Using LDA in GPAW, we calculated the ionisation energy of one candidate at a time, looking among 12 films that contain tellurium for a value of 5.376 eV within 0.030 eV. Before the search, we gathered the band gap of each candidate from earlier calculations:

```
candidate             crystal structure                     film  band gap (eV)
GaAuTe2(11-20)                     P3m1                    4.4 Å            1.4
Zn5Be15Te2S18(11-20)                  –   9 Å, Te at the surface            2.2
AlAgTe2(110)                      I-42d                   13.2 Å            1.4
Zn2TeSe(11-20)                     P3m1                    8.2 Å            1.9
CdHgTeSe(11-20)                    P3m1                    8.8 Å            1.0
Bi2TeO2(100)                     I4/mmm                    3.9 Å            0.8
Hg2TeSe(11-20)                     P3m1                    8.8 Å            0.8
ZnHg2Te2S(010)                        –   13 Å, S at the surface            0.2
GeTe(100)                             –  12 Å, Ge at the surface            0.4
Hg3TeS2(11-20)                     P3m1                    6.4 Å            0.8
InTlTe2(101)                     I4/mcm                    5.4 Å            0.9
CdTe(110)                   zinc blende                   11.3 Å            1.2
```

Among films that contain tellurium, earlier results showed that the ionisation energy was mostly higher where the band gap was larger. The search followed this trend.

1. Starting with Bi2TeO2(100), we found an ionisation energy of 4.893 eV.
2. Since the value was below the target, the search moved to a larger band gap with GaAuTe2(11-20), at 1.4 eV, which gave 5.538 eV.
3. From the last two results, a linear estimate gave a band gap of about 1.2 eV. Of those not yet calculated, CdTe(110) was nearest at 1.2 eV. It gave 5.384 eV.

This crystal met the target within the tolerance, and the search ended after three runs.